Finding the pressure at which Zn3CdSe2S2 (P3m1) reaches a given mean nearest-neighbour distance

The task is to determine at which pressure the mean nearest-neighbour distance of Zn3CdSe2S2 (P3m1) comes to 2.3998 Å within 0.0040 Å. Each run is a PET-OMAD-S calculation in UPET. We are restricted to the settings 0, 2, 4, 6 and 8 GPa, and no other runs can be performed.

At 2 GPa, the starting point, the result is 2.3769 Å.

So far the value is too low. Since pressure usually brings the atoms closer together, the next setting should lie on the side that corrects this, and we therefore try 0 GPa, which gives 2.4004 Å. The result is within the tolerance of the target, so we stop here, having made two runs.